The question here is at which pressure the band gap of ZnO (rock salt) reaches 2.827 eV, within 0.020 eV. We answer it with HSE06@PBE calculations in GPAW. The structures used here were relaxed beforehand with PBEsol. You can choose from 0, 3, 6 and 12 GPa. Other settings cannot be run.

At 0 GPa, the first calculation comes out at 2.717 eV. With the first run at the end of the range already too low, every remaining candidate lies on one side. The workflow picks 3 GPa and obtains 2.816 eV. The result falls within the tolerance, which completes the search.